The aim is to find the share of Ga replaced by In at which the lattice parameter a of Ga6As5P (Cm) reaches 7.19 Å, to within 0.03 Å. The lattice parameter a is calculated with PBEsol in SIESTA. Calculations are available only at the following settings: 0, 16.7, 50, 83.3 and 100 %.

A first calculation at 83.3 % gives 7.37 Å. This is too high, and one run does not show which way to move, so a second run is made at 100 %. It gives 7.46 Å. On a straight line through the two latest runs, the target falls at about 50 %. At 50 %, the nearest setting, the value is 7.20 Å. This value is acceptable, being within the tolerance, and the search concludes with three runs in all.